The aim is to find, among 11 crystals of four elements, one with an effective electron mass of 1.562 mₑ, to within 0.030 mₑ. The effective electron mass is calculated with revTPSS in VASP, one candidate at a time. All structures were relaxed with PBEsol before these calculations. The minimum direct gap of each candidate, from earlier calculations, is listed below.

```
candidate   structure  minimum direct gap (eV)
Ca2ZrHfO6      P4/mmm                     3.90
BaSnPCl           R3m                     1.17
ZnCd3SeS3         R3m                     1.27
LaLuAl2O6         R32                     5.03
Mg3HgTe3Se        R3m                     1.02
HfTi2SiO8        Pmm2                     2.19
CaSnPbCl6        P312                     3.06
Lu2AlGaO6        C2/m                     3.90
LaAlSi2O7          C2                     4.82
ScAlGa2N4       P-42m                     2.81
Sr2ZrHfO6        I4/m                     4.06
```

For crystals of four elements, earlier data link a larger minimum direct gap to a larger effective electron mass in most cases, and this steers the selection. Starting with Mg3HgTe3Se, the calculated effective electron mass is 0.118 mₑ. The result falls short, so a larger minimum direct gap is tried: LaAlSi2O7, at 4.82 eV, gives 0.462 mₑ. Below target. Next is LaLuAl2O6, whose minimum direct gap is larger, at 5.03 eV. It returns 1.545 mₑ. Target met: LaLuAl2O6 gives 1.545 mₑ, after three runs in all.